For TaWSe2S2 (P3m1), we look for the pressure at which the lattice parameter c comes to 12.3352 Å, allowing 0.0300 Å either way. We use PBE+D3(BJ) in GPAW 26.7.0 for each calculation. For this question, the runs are limited to 0, 2, 4 and 6 GPa. Other settings cannot be computed here.

The first run, at 4 GPa, gives 11.9140 Å.
The value so far is too low. Since pressure usually shortens the lattice parameters, the next run uses 2 GPa, and it gives 12.0913 Å.
The linear estimate from the last two runs is about -0.8 GPa. The closest setting we can use is 0 GPa, which gives 12.3415 Å.
This falls within the tolerance, so the search is finished.

The table below lists every run described above, in the order in which it was made.

| pressure (GPa) | c (Å) |
|---|---|
| 4 | 11.9140 |
| 2 | 12.0913 |
| 0 | 12.3415 |